Using PET-OMAD-S in UPET 0.3.1, we calculate the lattice thermal conductivity at 300 K of 9 crystals that contain sulfur one at a time until one comes to 8.8 W/(m K), within 0.4 W/(m K). From earlier calculations, the Debye temperature of each candidate is already known, and the table below lists these values.

```
candidate	structure	elastic Debye temperature (K)
Mg2Zn2CdS5	I-4m2	302
Li2S	antifluorite	571
Zn2TeS	R3m	258
BPS4	I-4	436
CuInS2	P-4m2	269
CdZnS2	P3m1	269
KLaS2	R-3m	254
MgCdSeS	P3m1	214
CdHg2SeS2	Cmc2_1	163
```

To choose the next candidate, we rely on a trend seen in earlier results for crystals that contain sulfur: a higher Debye temperature mostly comes with a higher lattice thermal conductivity at 300 K.

1. We start with Mg2Zn2CdS5, which gives 10.0 W/(m K).
2. That is too high, so next comes a crystal with a lower Debye temperature: CuInS2, whose Debye temperature is 269 K. It gives 8.6 W/(m K).

So this is the crystal in question, and no further candidates need to be checked.